A crystal with a band gap of 0.9 eV, within a tolerance of 0.1 eV, is sought among 9 crystals of space group I-42m. Calculations are performed one crystal at a time, with OFR2 in VASP.

For each candidate, the formation energy has been obtained in earlier calculations. These values are listed here.

| candidate | formation energy (eV/atom) |
|---|---|
| CdAu2SnTe4 | -0.156 |
| GaCd2AgSe4 | -0.567 |
| AlCd2AgSe4 | -0.658 |
| CdAu2SiTe4 | -0.109 |
| MgCd2HgSe4 | -0.710 |
| TlCd2AgSe4 | -0.428 |
| InCd2AgSe4 | -0.561 |
| Cu2HgSiTe4 | -0.119 |
| CdAu2GeTe4 | -0.110 |

For crystals of space group I-42m, earlier results indicate that the band gap is mostly smaller where the formation energy is higher. The candidates are chosen on this basis.

A first calculation for CdAu2SnTe4 gave a band gap of 0.0 eV.

Being below the target, the result points to a lower formation energy. For MgCd2HgSe4 (formation energy -0.710 eV/atom), the calculation gave 0.9 eV.

The result lies within the tolerance, and the crystal is taken as the one that was looked for.